To find an effective hole mass of 2.1 mₑ, within 0.1 mₑ, among 13 crystals of four elements, I ran r2SCAN+rVV10 calculations in VASP for one candidate after another. Structural relaxation was carried out separately, with PBEsol, prior to these calculations.

The table below gives the minimum direct gap of the candidates, taken from earlier calculations.

| candidate | minimum direct gap (eV) |
|---|---|
| YAl2InN4 (P-42m) | 2.33 |
| ZnAlInO4 (R3m) | 2.36 |
| LuGa2BiO6 (P-3m1) | 2.75 |
| ZnIn2GeO6 (I4/m) | 0.55 |
| Si2SnPbO8 (Pmmm) | 1.43 |
| ScAl2GaN4 (Cm) | 3.78 |
| Zr2HfSiO8 (Pmm2) | 2.42 |
| AlIn2AsP2 (P3m1) | 1.51 |
| Zn5PbSe4S2 (Cm) | 2.01 |
| Sc2AlGa2N5 (R3m) | 1.80 |
| Al2GaBAs4 (P-42m) | 1.30 |
| Ge3TeSeS (Cm) | 0.41 |
| Y2Tl2S3O (Pm) | 2.16 |

Earlier results for crystals of four elements show that those with a larger minimum direct gap mostly also have a larger effective hole mass, and this is used to guide the choice of candidates.

Starting with ZnAlInO4, the result is 1.7 mₑ.

Since the result is below the target, I chose a crystal with a larger minimum direct gap, namely Zr2HfSiO8 (2.42 eV), which gave 1.4 mₑ.

The result for Zr2HfSiO8 moved away from the target, against the rule of thumb, so the minimum direct gap is evidently not all that counts. Since the result is below the target, I chose a crystal with a larger minimum direct gap, namely ScAl2GaN4 (3.78 eV), which gave 2.1 mₑ.

This crystal is therefore the one that was sought.